## Biaxial strain in the (001) plane as a means of setting the mean nearest-neighbour distance of CuAu (P4/mmm)

The aim is to identify the biaxial strain in the (001) plane for which CuAu (P4/mmm) exhibits a mean nearest-neighbour distance of 2.7221 Å within 0.0007 Å. The calculations employ PBE as implemented in the unnamed code. In the present work, only the settings -2, -1, 0, +1 and +2 % were accessible to calculation.

An initial calculation at 0 % yields 2.7178 Å. This value is too low, and since a single run does not indicate the direction of change, a second run is made at +1 %. It gives 2.7162 Å. From a linear estimate through the last two points, the target is expected near −2.7 %. We therefore run at −2 %, the closest available setting, and obtain 2.7268 Å. The straight line through the preceding two runs meets the target at roughly −0.7 %. At the nearest available setting, −1 %, the result is 2.7218 Å. The value thus meets the target of 2.7221 Å within the stated tolerance, and the search ends here after four runs.